The question was at which shear strain between [1-100] and [11-20] the mean nearest-neighbour distance of Ge (P6_3/mmc) would reach 2.478 Å, within 0.001 Å, and we answered it with PBE calculations in CP2K. Only the settings 0, +1.8, +3.6 and +5.4 % are admissible for the calculations.

The first run, at 0 %, gave 2.494 Å. That first run, at the outermost setting, gave a value that was too high. Nothing lay past it, so we went the other way to +1.8 %, and the result was 2.491 Å. The direction was right but the step was too short. The next run, further on at +3.6 %, gave 2.484 Å. Joining the last two results with a straight line pointed to about +5.1 % for the target. The run at +5.4 %, the nearest available setting, gave 2.478 Å. This result was close enough to the target of 2.478 Å, and the search ended after four runs.

For reference, this is every run we made, listed in the order we made them.

| strain (%) | mean nearest-neighbour distance (Å) |
|---|---|
| 0 | 2.494 |
| 1.8 | 2.491 |
| 3.6 | 2.484 |
| 5.4 | 2.478 |